Sought is the biaxial strain in the (110) plane that brings the band gap of CsTlF3 (Fm-3m) to 2.239 eV, to within 0.004 eV, as calculated with PBE in GPAW 26.7.0. The setting must be one of -1.6, -0.8, 0, +0.8 and +1.6 %, as no other runs are possible.

The first run, at 0 %, gives 2.230 eV. The result lies below the target. To find the direction, a second run is made at +1.6 %: 2.257 eV.

The straight line through the last two points meets the target near +0.53 %. Next, then, is +0.8 %, with 2.241 eV. Since this lies within the tolerance of the target value, no further runs are needed.

The table below collects every run from the steps above, in the order they were carried out.

| strain (%) | band gap (eV) |
|---|---|
| 0 | 2.230 |
| 1.6 | 2.257 |
| 0.8 | 2.241 |